Using VASP 6.6.1 with LDA, we calculate the maximum zone-centre phonon frequency without LO shift of 12 crystals that contain fluorine, one at a time, looking for a value of 569.4 cm⁻¹ within 10.0 cm⁻¹.

The table below lists the volume per atom of every candidate, taken from earlier calculations.

```
candidate                  volume per atom (Å³)
CsSnF3 (cubic perovskite)                  19.9
Cs2InBiF6 (Fm-3m)                          21.0
BaCaCl2F2 (P4mm)                           18.7
LiF (zinc blende)                           9.3
MgF2 (Pa-3)                                 9.6
K2SiF6 (Fm-3m)                             13.1
AgF (rock salt)                            13.7
NaAsF4 (R-3m)                              11.9
NaBiF4 (R-3m)                              14.1
PbClF (half-Heusler)                       21.9
Cs2AgBiF6 (Fm-3m)                          19.0
HfNF (half-Heusler)                        10.8
```

To guide the choice, we rely on earlier results for crystals that contain fluorine: where the volume per atom is larger, the maximum zone-centre phonon frequency without LO shift is mostly lower.

The first candidate is Cs2AgBiF6, whose maximum zone-centre phonon frequency without LO shift comes out at 470.5 cm⁻¹. This is too low, so the next candidate should have a smaller volume per atom: NaBiF4, with 14.1 Å³. It gives 442.7 cm⁻¹. This result for NaBiF4 goes against the rule of thumb, moving away from the target. The volume per atom is evidently not the only factor, so the search goes on. Since the value is too low, we try HfNF, whose volume per atom is smaller at 10.8 Å³. The result is 566.1 cm⁻¹. That is within the tolerance, so the search ends here after three runs.